# A target Young's modulus among crystals of space group Cm

The aim here is to find, among 10 crystals of space group Cm, one with a Young's modulus of 75.8 GPa to within 4.0 GPa. Each candidate is calculated in turn using PBEsol in the unnamed plane-wave code.

Earlier calculations give the mean nearest-neighbour distance of each candidate, as listed below.

\begin{tabular}{lr}
\hline
candidate & mean nearest-neighbour distance (Å) \\
\hline
AlIn2BP4 & 2.22 \\
Al2Ga2Sb3As & 2.55 \\
In6SbAs4P & 2.61 \\
La2SiGeO7 & 1.81 \\
Sc3AlInN5 & 2.16 \\
LuYO3 & 2.19 \\
AlGa3Te2S4 & 2.34 \\
Al3Ga2InAs5P & 2.44 \\
Ge3Sn3Te3Se2S & 2.81 \\
Al3GaGeSb2Te & 2.54 \\
\hline
\end{tabular}

Earlier work on crystals of space group Cm suggests a helpful rule for them: where the mean nearest-neighbour distance is larger, the Young's modulus is mostly lower. This guides the choice.

Our first calculation, for LuYO3, yields 162.5 GPa.

With the result above the target, we try Al3Ga2InAs5P, whose mean nearest-neighbour distance of 2.44 Å is larger. Its result is 95.9 GPa.

A linear estimate from the last two results points to a mean nearest-neighbour distance near 2.52 Å. The nearest remaining candidate is Al3GaGeSb2Te, at 2.54 Å, which yields 73.5 GPa.

This crystal fits the target of 75.8 GPa, which ends the search.